The question is at which thickness of a film with (110) faces the density of states near the Fermi level of CoNi (P4/mmm) reaches 1.08 states/eV per atom, within 0.01 states/eV per atom. Calculations with TM in VASP are used to answer it. All calculations start from structures that had been relaxed with PBEsol. No settings other than 5.1, 6.9, 8.6 and 10.3 Å can be run.

The search begins at 5.1 Å, which yields 1.14 states/eV per atom.

The opening run, at an outermost setting, returned a value above the target. All remaining candidates lie on one side of it. The search continues with 6.9 Å, which gives 1.07 states/eV per atom. The target of 1.08 states/eV per atom is thus met within the tolerance. The search ends after two runs.